The question here is which of 11 crystals of space group P3m1 has an electronic permittivity of 5.503, within 0.200. We calculate the electronic permittivity for one candidate at a time with PBEsol in VASP. Here is the minimum direct gap of each candidate, taken from earlier calculations.

```
candidate   minimum direct gap (eV)
MgPbTeSe                        1.4
LuCuBrN                         1.9
B3SbAs2                         1.5
CdPbSeS                         1.5
Al2CS                           2.2
MgZn3S4                         2.3
InSiCN                          1.6
Ca2AsCl                         1.7
Be3Cd3SeS5                      1.6
LuAlP2                          1.7
YAlAs2                          1.3
```

Among crystals of space group P3m1, a larger minimum direct gap has mostly gone together with a lower electronic permittivity in earlier results, which helps guide the choice here. Starting with CdPbSeS, we get 7.466. That is too high, so we pick a crystal with a larger minimum direct gap next: LuCuBrN, whose minimum direct gap is 1.9 eV. It gives 7.107. That is too high. The next candidate, Al2CS, has a larger minimum direct gap (2.2 eV) and gives 7.235. The result for Al2CS went the wrong way, so the minimum direct gap alone does not decide it. We continue with the search. To bring the value down, we choose a crystal with a larger minimum direct gap, namely MgZn3S4 (2.3 eV). The result is 5.517. This crystal meets the target of 5.503 within the tolerance, and the search ends.